To pin down the biaxial strain in the (001) plane at which HfTi3N4 (Cmmm) had a density of 7.75 g/cm³, within 0.02 g/cm³, a series of PBEsol runs was made in Quantum ESPRESSO. Only a fixed set of settings was available for the simulations: -1, 0, +1 and +2 %.

At 0 %, the starting point, the result was 7.95 g/cm³.
The value so far was too high. Since stretching a crystal usually lowers its density, the next run used +1 %, which gave 7.85 g/cm³.
Drawing a straight line through the two latest results suggested about +2.0 %. The nearest setting, +2 %, gave 7.74 g/cm³.
This matched 7.75 g/cm³ closely enough, and the search was complete.